Which of 11 crystals that contain selenium has a density of 4.303 g/cm³, within 0.080 g/cm³, is determined by calculating the density of one candidate at a time with MACE-MPA-0 in MACE. The table below gives the known mean atomic mass of every candidate.

| candidate | mean atomic mass (u) |
|---|---|
| Mg2Sn2SeS3 (Pm) | 57.6 |
| Ge3Te2Se (P-3m1) | 92.0 |
| HgCdSe2 (P3m1) | 117.7 |
| Tl2CdSe2O6 (R-3m) | 70.5 |
| CsSe2O6 (Fd-3m) | 43.0 |
| GaInCu2Se4 (I-4) | 78.4 |
| Ba4Se3O (Pm-3m) | 100.3 |
| Mg2Zn2SeS3 (Pm) | 44.3 |
| Ge2SeS (R-3m) | 64.1 |
| HfZnCu2Se4 (I-42m) | 85.9 |
| YInSeO (R3m) | 74.7 |

Earlier results show that for crystals that contain selenium the density is mostly higher when the mean atomic mass is higher. The choice of candidates follows this trend.

For the first candidate, Mg2Zn2SeS3, the density comes out as 3.252 g/cm³. Since the value falls short of the target, the search moves to a higher mean atomic mass and takes Tl2CdSe2O6 (70.5 u). Its result is 6.531 g/cm³. Joining the two latest results by a straight line gives a mean atomic mass of roughly 52.7 u for the target. Among those left, Mg2Sn2SeS3, with 57.6 u, lies nearest. Its result is 4.266 g/cm³. With this result the target of 4.303 g/cm³ is met within the tolerance, and the search among the crystals ends here.